We searched 14 crystals that contain zinc for a minimum direct gap of 3.170 eV (within 0.100 eV). The minimum direct gap of each candidate was computed in turn with mTASK in VASP 6.6.1. The crystal structures had been relaxed with r2SCAN before these calculations. The table below gives the mean atomic mass of each candidate, which is known beforehand.

```json
[
  {"candidate": "MgZn3S4", "structure": "P-43m", "mean atomic mass (u)": 43.6},
  {"candidate": "Zn5CdSe2S4", "structure": "P3m1", "mean atomic mass (u)": 60.5},
  {"candidate": "MgZn5Se2S4", "structure": "P3m1", "mean atomic mass (u)": 53.1},
  {"candidate": "ZnCd2Se3", "structure": "P3m1", "mean atomic mass (u)": 87.9},
  {"candidate": "HfZnCu2S4", "structure": "I-42m", "mean atomic mass (u)": 62.4},
  {"candidate": "MgZnO2", "structure": "R3m", "mean atomic mass (u)": 30.4},
  {"candidate": "Zn3CdS4", "structure": "P-43m", "mean atomic mass (u)": 54.6},
  {"candidate": "Zn3BeS4", "structure": "P-43m", "mean atomic mass (u)": 41.7},
  {"candidate": "MgZn2Te3", "structure": "Cmc2_1", "mean atomic mass (u)": 89.6},
  {"candidate": "ZnCd2S3", "structure": "P3m1", "mean atomic mass (u)": 64.4},
  {"candidate": "MgZnSe2", "structure": "R3m", "mean atomic mass (u)": 61.9},
  {"candidate": "ZnMoN2", "structure": "P6_3/mmc", "mean atomic mass (u)": 47.3},
  {"candidate": "ZnCd2Te3", "structure": "P3m1", "mean atomic mass (u)": 112.2},
  {"candidate": "Zn2GaAgSe4", "structure": "I-42m", "mean atomic mass (u)": 78.0}
]
```

In earlier results for crystals that contain zinc, candidates with a higher mean atomic mass mostly had a smaller minimum direct gap, so we let the mean atomic mass steer the search.

The first candidate is ZnCd2Te3, with a minimum direct gap of 1.994 eV. To bring the result up, we pick a crystal with a lower mean atomic mass, namely ZnCd2Se3 (87.9 u), and obtain 2.245 eV. The result falls short of the target, which points to a lower mean atomic mass. We therefore take ZnCd2S3 (64.4 u) and obtain 3.052 eV. The last two results, joined by a straight line, suggest a mean atomic mass of about 61.0 u. Among the remaining crystals, Zn5CdSe2S4 with 60.5 u is closest. Its result is 3.183 eV. This is close enough to 3.170 eV to satisfy the tolerance, and we take this crystal as the result.